Sheets that contain oxygen screened for a given electron affinity

The question is which of 12 sheets that contain oxygen has an electron affinity of 1.368 eV, within 0.200 eV. The electron affinity is calculated for one candidate at a time with PBEsol in SIESTA 5.4.2.

From earlier calculations, the following values of band gap are available for the candidates:

```
candidate  band gap (eV)
AlClO              5.966
SbPO4              3.956
GeO                2.080
BiClO              2.575
MgO                3.371
PbO                2.545
CdSbO3             0.278
CdPO3              1.626
GeSiO3             4.416
SnO2               2.536
ZrMo2O8            3.079
BiIO               1.453
```

Previous calculations on sheets that contain oxygen mostly show a smaller electron affinity for those with a larger band gap. The search was guided accordingly.

For SnO2, the first candidate, an electron affinity of 5.977 eV is calculated. Too high a value is found, so the search moves to a larger band gap. For GeSiO3, with 4.416 eV, 1.418 eV is obtained. This crystal matches the target of 1.368 eV within the tolerance and is taken as the result of the search.